Looking through crystals of four elements for the right band gap

Among 11 crystals of four elements, I looked for one with a band gap of 5.2 eV, within 0.1 eV, calculating one at a time with LDA (VWN) in FLEUR MaX-R8.1. Before these calculations, I relaxed the structures with PBE. For guidance I had the mean atomic mass of all candidates already, as in this table.

```
candidate           mean atomic mass (u)
Li2HfMoO6 (R3)                        38
CuGePF (P4/mmm)                       47
Cs2CdHgH6 (Fm-3m)                     58
CaLiInF6 (P-31c)                      31
LaScAl2O6 (Imm2)                      33
CsGeI2Br (Pmmm)                      108
Ba2ZrTiO6 (P4/mmm)                    51
TiBeCdPb2 (P4/nmm)                   117
BaSrHf2O6 (P4/mmm)                    68
Hf3CoNi2P3 (Amm2)                     89
CdHg3Te3S (Pmm2)                     141
```

For crystals of four elements, previous results suggest that the mean atomic mass and the band gap mostly move in opposite directions. Candidates with a higher mean atomic mass should therefore have a smaller band gap, and I chose on that basis.

1. Starting with Li2HfMoO6, I got a band gap of 2.4 eV.
2. The value was below the target. Going to a lower mean atomic mass meant CaLiInF6, at 31 u, which gave 5.2 eV.

That matches the target of 5.2 eV, so the search among the crystals ended here after two runs.